### Picking a crystal from crystals that contain selenium by its density

Among 9 crystals that contain selenium, I wanted one with a density of 5.136 g/cm³, to within 0.100 g/cm³. The density was calculated with PBEsol in Quantum ESPRESSO for one candidate at a time.

Known mean atomic mass of the candidates:

```
candidate	structure	mean atomic mass (u)
Ti2WMoSe2S2	P3m1	75
Zn3Se2S	P3m1	64
Sb4Te3Se3	P-1	111
Pb5SeS4	I-4m2	124
CdHg4Te4Se	R3m	150
Cd3HgTe3Se	R3m	125
RbNbSe3	Amm2	83
BaSe2	C2/c	98
TlAgSe	Pnma	130
```

Among crystals that contain selenium, a higher mean atomic mass has mostly gone with a higher density in earlier results, so I let that guide which candidate to try. The first candidate is Cd3HgTe3Se, and its density comes out as 6.301 g/cm³. Too high. I moved to Sb4Te3Se3, whose mean atomic mass is lower at 111 u, and got 6.369 g/cm³. For Sb4Te3Se3 the value went the wrong way despite its mean atomic mass. The rule of thumb does not hold every time, and I carried on. To bring the value down I chose RbNbSe3, with a lower mean atomic mass (83 u). It gives 5.097 g/cm³. This crystal is the match, and the search is finished after three runs.